Calculations with GFN1-xTB in tblite 0.8.0 are used to find the share of N replaced by P at which the in-plane Young's modulus of BN (single layer) comes to 179.6 N/m, to within 8.0 N/m. Calculations are available only at 0, 33.3, 66.7 and 100 %.

The search begins at 100 %, where the result is 124.5 N/m. A value that is too low at the very edge of the range leaves only one direction open. Accordingly, 33.3 % is tried next, with a result of 198.7 N/m.

As the target falls between the values obtained at 33.3 % and 100 %, an intermediate run is made at 66.7 %. The result is 157.4 N/m. No available setting meets the target. The results for the adjacent settings 33.3 % and 66.7 % bracket 179.6 N/m, yet both fall outside the tolerance. The nearest result is that of 33.3 %, namely 198.7 N/m, and a straight line between the two results reaches the target at roughly 49 %.